Which of 11 crystals that contain iridium has a density of states near the Fermi level of 0.82 states/eV per atom within 0.05 states/eV per atom? The density of states near the Fermi level is calculated with LDA (VWN) in FLEUR, one candidate at a time. All crystal structures were relaxed beforehand with PBEsol. The known mean atomic mass of the candidates is as follows:

\begin{tabular}{lrr}
\hline
candidate & structure & mean atomic mass (u) \\
\hline
CoIr & R-3m & 126 \\
Mn2CoIr & C2/m & 90 \\
NiIr2Si6 & I4/mmm & 68 \\
RhIr2Mo & P3m1 & 146 \\
TiNbAl3IrRu4 & Amm2 & 82 \\
CuIr & WC type & 128 \\
TaCo2Ir & P4/mmm & 123 \\
IrMo & P-3m1 & 144 \\
Al2PtIr & P4/mmm & 110 \\
FeIr2Sn & Heusler & 140 \\
Al3NiRhIr & P4mm & 72 \\
\hline
\end{tabular}

Earlier results for crystals that contain iridium show that those with a higher mean atomic mass mostly have a higher density of states near the Fermi level, which guides the choice. NiIr2Si6 comes first and gives 0.27 states/eV per atom. This is too low, so a crystal with a higher mean atomic mass follows: Al2PtIr (110 u), which gives 0.39 states/eV per atom. The value falls short of the target, so FeIr2Sn, with a higher mean atomic mass of 140 u, comes next and gives 1.52 states/eV per atom. A straight line through the last two points gives a mean atomic mass of about 121 u. We take TaCo2Ir, whose mean atomic mass of 123 u is nearest among those left, and obtain 0.81 states/eV per atom. The search therefore ends here, with this crystal as the one sought.